For AgMo (Cmmm), the question is which biaxial strain in the (100) plane brings the mean nearest-neighbour distance to 2.6580 Å, within 0.0007 Å. Runs with PBE in VASP settle it. For this question the available settings are -2, -1, 0, +1 and +2 %, and the answer must be drawn from among them.

We begin at 0 % and obtain 2.6606 Å. This is too high, and a single run does not tell us in which direction to move, so a second run is made at +1 %. It gives 2.6578 Å. At +1 % we obtain 2.6578 Å, which meets the target of 2.6580 Å. The search took two runs. For completeness, interpolation between the runs gives about +0.93 % for exactly 2.6580 Å.